One candidate at a time, the mean nearest-neighbour distance of 15 crystals that contain manganese is calculated with AM05 in VASP 6.6.1 until one lies within 0.010 Å of 2.423 Å. Known in advance, the mean atomic mass of the candidates is shown below.

```
candidate     structure  mean atomic mass (u)
Mn3CoNiPt          P4mm                 79.59
MnAu2            I4/mmm                149.63
MnAgPtGe          F-43m                107.63
Mn2Ni5Pt         P4/mmm                 74.80
MnFeNi5Pd        P4/mmm                 63.83
Mn2ZnNi          P4/mmm                 58.49
MnCo2Ge         Heusler                 61.36
MnPdGe            P-62m                 78.00
MnNiAgGe          F-43m                 73.53
Mn3Ge        Cu3Au type                 59.36
MnCoNi2           F-43m                 57.81
Mn2CoIrGe2        P-6m2                 84.38
MnCoNiPt           Pmmm                 91.91
MnN         zinc blende                 34.47
MnFe2PdPt2       P4/mmm                110.53
```

The choice draws on earlier results for crystals that contain manganese: those with a higher mean atomic mass mostly show a larger mean nearest-neighbour distance.

First in line is Mn2Ni5Pt, whose mean nearest-neighbour distance is 2.489 Å. With the result too high, MnCo2Ge is chosen for its lower mean atomic mass of 61.36 u. It yields 2.446 Å. Drawing a straight line through the two latest results gives a mean atomic mass of about 54.17 u. Among the remaining crystals, MnCoNi2 (57.81 u) is nearest, with a result of 2.418 Å. With this result, the crystal sought has been found.